Task: find which of 11 films that contain vanadium has a density of states near the Fermi level of 1.016 states/eV per atom, within 0.020 states/eV per atom. The density of states near the Fermi level is calculated for one candidate at a time with PBEsol in CP2K.

The table lists the mean nearest-neighbour distance for each candidate, taken from earlier calculations.

```
candidate     crystal structure                     film  mean nearest-neighbour distance (Å)
VP(10-10)             NiAs type                    8.0 Å                                2.327
V2NiB3(001)                   –   9 Å, Ni at the surface                                1.940
TaV4(110)                     –    8 Å, V at the surface                                2.394
V3Mn2(110)                    –  11 Å, Mn at the surface                                2.341
VRuO4(010)                 Cmmm                   13.1 Å                                1.856
VSn2(010)                  Fddd                    4.7 Å                                2.576
TaV2B3(001)                   –   9 Å, Ta at the surface                                1.998
VB(001)                       –    9 Å, V at the surface                                1.967
V2WB3(001)                    –    9 Å, W at the surface                                1.994
V3W2(110)                     –   11 Å, W at the surface                                2.562
NbVCO(11-20)                R3m                    4.6 Å                                2.009
```

In earlier results on films that contain vanadium, mean nearest-neighbour distances and densities of states near the Fermi level mostly rise together, a larger mean nearest-neighbour distance going with a higher density of states near the Fermi level. The search relies on this.

First, TaV2B3(001) is calculated. Its density of states near the Fermi level is 0.363 states/eV per atom. Next, with a larger mean nearest-neighbour distance: V3W2(110) (2.562 Å), giving 1.010 states/eV per atom. The target is met by V3W2(110) with 1.010 states/eV per atom, after two runs.